Screening crystals of space group Amm2 by estimated Vickers hardness: a guide for beginners

In this example we have 10 crystals of space group Amm2 and want to find one whose estimated Vickers hardness is 11.3 GPa, within 0.3 GPa. The estimated Vickers hardness is calculated for one candidate at a time, using PET-MAD-S 1.6 in UPET 0.3.1. Earlier calculations have already provided the bulk modulus for every candidate, as shown in the table below.

| candidate | bulk modulus (GPa) |
|---|---|
| AlInB2P4 | 103.5 |
| GaIn3Sb3As | 46.8 |
| GaIn3Sb3N | 54.1 |
| AlGa3Sb2As2 | 56.7 |
| Al4SbAsP2 | 67.1 |
| Ga4As3P | 65.9 |
| Al4SbAs3 | 61.9 |
| AlGaIn2SbAs3 | 55.7 |
| AlIn3Sb2P2 | 54.7 |
| AlB3SbP3 | 118.4 |

A helpful pattern comes from earlier results for crystals of space group Amm2: when the bulk modulus is higher, the estimated Vickers hardness is mostly higher too. We use this to decide where to look. We begin with Ga4As3P, whose estimated Vickers hardness comes out as 6.4 GPa. To bring the value up toward the target, we pick a crystal with a higher bulk modulus, namely AlInB2P4 with 103.5 GPa. It yields 10.2 GPa. A linear estimate from the last two results gives a bulk modulus of about 114.4 GPa. The closest remaining candidate is AlB3SbP3, at 118.4 GPa. The result is 11.7 GPa. At this point the search has come to an end without a match. Judging from the results so far and the rule that guided the search, the crystal we are looking for should have a bulk modulus between 103.5 GPa and 118.4 GPa. However, none of the candidates we have not yet tried falls in that range, so there is nothing left to test. The closest result we obtained was that of AlB3SbP3, at 11.7 GPa, after three runs in total.